Which of the crystals of space group R3m that contain oxygen reaches a chosen effective electron mass

This section searches 9 crystals of space group R3m that contain oxygen for an effective electron mass of 0.421 mₑ, with a tolerance of 0.030 mₑ. We compute the effective electron mass of one candidate after another with AM05 in SIESTA. Previous calculations provide the band gap of all candidates, and the following table summarizes them.

| candidate | band gap (eV) |
|---|---|
| MgZnO2 | 1.8 |
| CsClO3 | 4.9 |
| ScInCdO4 | 1.3 |
| Sr2SeSO2 | 0.5 |
| LaTa3Pb3O12 | 3.0 |
| InGaZnO4 | 1.2 |
| BaTiO3 | 2.3 |
| AlInO3 | 2.0 |
| Ca3LaTa3O12 | 3.1 |

Earlier calculations on crystals of space group R3m that contain oxygen reveal a trend: the crystals with a larger band gap mostly show a larger effective electron mass as well. The search follows this trend.

The first candidate is CsClO3, and its effective electron mass comes out as 1.454 mₑ.

The value lies above the target. We therefore choose MgZnO2, with a smaller band gap of 1.8 eV, and obtain 0.244 mₑ.

From a linear estimate through the last two points, the target requires a band gap near 2.3 eV. The nearest remaining candidate is BaTiO3, at 2.3 eV, which gives 1.052 mₑ.

The last two results, joined by a straight line, point to a band gap of about 1.9 eV. Of the candidates left, AlInO3 (2.0 eV) comes closest, and its calculation returns 0.255 mₑ.

After four runs, the search ends without a match. The results so far, together with the rule that guides the search, place the wanted crystal at a band gap between 2.0 eV and 2.3 eV, but none of the untried candidates falls in that range. The closest result belongs to AlInO3, at 0.255 mₑ.